# Choice of strain along [0001] under uniaxial stress for a target mean nearest-neighbour distance of GaInP2 (P3m1)

Runs with PBEsol+D3(BJ) in GPAW determine at which strain along [0001] under uniaxial stress the mean nearest-neighbour distance of GaInP2 (P3m1) comes to 2.3925 Å, within 0.0010 Å. Results can be obtained for -1, 0, +1 and +2 %, but not for intermediate or other settings.

The first run, at 0 %, gives 2.3985 Å. Because stretching a crystal usually moves its atoms apart, a value that is too high points to the next setting, -1 %. It gives 2.3924 Å. This satisfies the target within tolerance, and the search ends.